This search looked for the biaxial strain in the (0001) plane that brought the volume per atom of Mn2CoNiGe2 (P-6m2) to 12.061 Å³, with a tolerance of 0.010 Å³, using rev-vdW-DF2 in VASP 6.6.1. The workflow allowed runs at -1.5, -1, -0.5 and 0 % and at no other settings.

The first run, at −0.5 %, gave 12.148 Å³. The run left the value too high. As stretching a crystal usually gives it more volume, the setting was moved to −1 %, and the result was 12.065 Å³. This value was accepted as within the tolerance, which ended the search.